The task is to find the strain along [0001] under uniaxial stress at which Bi3Se4 (R-3m) has a volume per atom of 28.81 Å³, within 0.03 Å³. The calculations use r2SCAN+D3(BJ) in VASP. The available settings are limited to -2, -1, 0, +1 and +2 %.

The first run, at 0 %, gives 29.08 Å³. So far the value is too high. It is known that stretching a crystal usually gives it more volume. This points to −2 % as the next setting. The result is 28.75 Å³. The target is bracketed by the runs at −2 % and 0 %. A run in between, at −1 %, gives 28.92 Å³. The search ends without a match. Between the neighbouring settings −2 % and −1 %, the results bracket 28.81 Å³. Neither is close enough. The best is −2 %, with 28.75 Å³. A straight line puts the target at about −1.6 %.

Each run above appears in the table below. The rows follow the order of the runs.

| strain (%) | volume per atom (Å³) |
|---|---|
| 0 | 29.08 |
| −2 | 28.75 |
| −1 | 28.92 |